The target is a lattice parameter a of 4.2368 Å for AlCu2Ag (R3m), within 0.0030 Å. The corresponding pressure is located by a sequence of r2SCAN calculations in VASP. Only the settings 0, 1.5, 3, 4.5 and 6 GPa are accessible to the calculations.

At 0 GPa, the first calculation yields 4.2503 Å.

The current value is too high. It is known that pressure usually shortens the lattice parameters. The search therefore moves to 3 GPa, which yields 4.2209 Å.

From a linear estimate based on the last two runs, the target lies at about 1.4 GPa. The next run is therefore made at 1.5 GPa, the nearest available setting, and gives 4.2352 Å.

This value meets the target of 4.2368 Å within the tolerance, and no further run is needed.

The table below lists every run from the preceding description, ordered by time of execution.

| pressure (GPa) | a (Å) |
|---|---|
| 0 | 4.2503 |
| 3 | 4.2209 |
| 1.5 | 4.2352 |